The question here is at which share of Hg replaced by Zn the density of Cd4Hg2Se5S (Cm) reaches 5.61 g/cm³, within 0.04 g/cm³, and we answer it with PBE calculations in the unnamed code. The settings open to us are 0, 25, 50, 75 and 100 %, and no runs are possible in between.

The first run, at 75 %, gives 5.40 g/cm³. This is too low, and a single run does not tell us which way to go, so a second run is made at 25 %. It gives 5.82 g/cm³.

From a straight line through the previous two points, the target should lie at roughly 50 %. Running at the nearest setting, 50 %, gives 5.62 g/cm³. This lies within the tolerance of the target, so the search ends here, after three runs.